# Search for a given minimum direct gap among crystals of space group P-4m2

Which of 13 crystals of space group P-4m2 has a minimum direct gap of 0.8 eV, within a tolerance of 0.1 eV? To answer this, the minimum direct gap is computed for each candidate in turn with PBEsol in VASP. Previous calculations have established the formation energy of each candidate, and these values are summarized in the table.

| candidate | formation energy (eV/atom) |
|---|---|
| ZrHf3O8 | -3.617 |
| ZnBeS2 | -0.928 |
| ZnPbSe2 | -0.387 |
| ZrHf3S8 | -1.376 |
| ScGa5N6 | -0.769 |
| AlAgS2 | -0.728 |
| GePbC2 | 1.002 |
| Al3GaSb2As2 | -0.244 |
| ScTaO4 | -3.167 |
| Cs2K3CuTeO2 | -1.056 |
| Ga3InTl2P6 | -0.134 |
| CaScGaC2 | 0.752 |
| Si3Ge4Sn | 0.050 |

The choice of candidates rests on earlier findings for crystals of space group P-4m2, according to which their formation energies and minimum direct gaps mostly vary in opposite directions.

The initial candidate, AlAgS2, gives a value of 1.4 eV. Because this value is above the target, the next calculation concerns Al3GaSb2As2, whose formation energy is higher, at -0.244 eV/atom. It returns 0.7 eV. With this value the search is complete, as this crystal meets the requirement.